Protocol: the pressure needed for a target change in volume per atom of AlNi3 (Cu3Au type)

At which pressure does the change in volume per atom of AlNi3 (Cu3Au type) come to −5.2 %, within 0.2 %? I settle this with PBEsol calculations in VASP. I can run the calculations only at the following settings: 4, 8, 12 and 16 GPa.

The first run, at 16 GPa, gives −6.6 %. 12 GPa is my second choice: the first run sat at one end of the available settings and returned a value that was too low, so the remaining options all lie on one side. The run with 12 GPa gives −5.1 %. With this the target is met, and I close the search after two runs. Interpolating between the runs, I would expect exactly −5.2 % at about 12.27 GPa.